## Matching a required effective electron mass across crystals that contain lanthanum

The aim was to find, among 9 crystals that contain lanthanum, a crystal whose effective electron mass equals 0.4 mₑ to within 0.1 mₑ. Each candidate was calculated in turn using PBE in FLEUR. The structures were not relaxed in this step but had already been optimised with PBEsol. The table below gives the minimum direct gap of every candidate as known from previous calculations.

\begin{tabular}{lr}
\hline
candidate & minimum direct gap (eV) \\
\hline
CaLaAlO4 (I4mm) & 3.470 \\
LaMg2Te3F (P-6m2) & 1.441 \\
LaScAl2O6 (R32) & 3.837 \\
LaYSc2O6 (P4/mmm) & 2.595 \\
KLaHf2O6 (Fm-3m) & 2.780 \\
LaLuAl2O6 (R32) & 5.007 \\
LaCuO2 (R-3m) & 2.459 \\
LaLuO3 (P6\_3/mmc) & 3.320 \\
La2TeO2 (I4/mmm) & 2.174 \\
\hline
\end{tabular}

The selection relied on a trend seen in earlier results for crystals that contain lanthanum, in which a larger minimum direct gap usually accompanies a larger effective electron mass.

The search started with LaCuO2, yielding 0.7 mₑ. With the result above the target, the search moved to La2TeO2, whose minimum direct gap is smaller at 2.174 eV, and obtained 0.6 mₑ. Joining the last two results by a straight line gives a minimum direct gap of approximately 1.604 eV for the target. The candidate nearest to this, LaMg2Te3F (1.441 eV), returned 0.4 mₑ. This crystal thus satisfies the target of 0.4 mₑ and concludes the search.